Which of 13 crystals that contain molybdenum reaches a longitudinal speed of sound of 5.474 km/s, within 0.080 km/s? We compute candidates one by one using MACE-MPA-0 in MACE. We already have the mean atomic mass of each candidate, listed here:

| candidate | structure | mean atomic mass (u) |
|---|---|---|
| W3MoC4 | Imm2 | 87 |
| TiTaMo2 | P2/m | 105 |
| Nb3CoAgMo3 | R3 | 92 |
| FeCo2Mo3B3 | Amm2 | 55 |
| Ta4Co2WMo | P4/mmm | 140 |
| Hf4MoN5 | R-3m | 88 |
| MoP2 | C2/m | 53 |
| TiNi3Ru3Mo | P4mm | 78 |
| TiMoCN | P4mm | 42 |
| Al3Ru4Mo | I4/mmm | 73 |
| MnNi2Mo | Pmmm | 67 |
| PtIrMo6 | Pm-3 | 120 |
| Hf3MoC4 | Pm-3m | 85 |

The choice follows a trend from earlier results: in crystals that contain molybdenum, the mean atomic mass and longitudinal speed of sound mostly move in opposite directions, so a higher mean atomic mass points to a lower longitudinal speed of sound. The calculation for Hf3MoC4, our first pick, gives 7.072 km/s. We need a lower value and turn to PtIrMo6, with a higher mean atomic mass of 120 u. It returns 5.516 km/s. This crystal fits 5.474 km/s, so the search closes after two runs.